The search covers 10 crystals that contain hafnium, with the goal of a density of states near the Fermi level of 0.70 states/eV per atom to within 0.02 states/eV per atom. Candidates are calculated one by one with PBEsol as implemented in Elk.

The mean atomic mass of each candidate is already known and is listed in the table below.

\begin{tabular}{lr}
\hline
candidate & mean atomic mass (u) \\
\hline
Zr2Hf2C3N (R-3m) & 73.7 \\
Hf2TaC3 (I4/mmm) & 95.7 \\
ZrHfCN (P4/mmm) & 73.9 \\
HfTaCN (P4/mmm) & 96.4 \\
HfMoS3 (P2\_1/m) & 74.1 \\
Hf2VC3 (I4/mmm) & 74.0 \\
HfGaPd2 (Heusler) & 115.3 \\
HfTa2C3 (I4/mmm) & 96.1 \\
HfMo2 (cubic Laves) & 123.5 \\
HfRh3 (Cu3Au type) & 121.8 \\
\hline
\end{tabular}

Earlier results for crystals that contain hafnium indicate that the mean atomic mass and the density of states near the Fermi level mostly rise together. Candidates with a higher mean atomic mass are therefore expected to have a higher density of states near the Fermi level.

The calculation for Zr2Hf2C3N, the first candidate, gives 0.15 states/eV per atom.

This is too low, so the next candidate should have a higher mean atomic mass: HfRh3, with 121.8 u. It gives 0.86 states/eV per atom.

A straight line fitted to the previous two results reaches the target at a mean atomic mass of about 111.0 u. Of those not yet calculated, HfGaPd2 (115.3 u) comes nearest and yields 0.57 states/eV per atom.

The interval from 115.3 u to 121.8 u is where, according to the results and the guiding rule, the mean atomic mass of the wanted crystal should lie. None of the candidates not yet computed falls inside it, and the search therefore ended without a result. Its closest approach was HfGaPd2, at 0.57 states/eV per atom.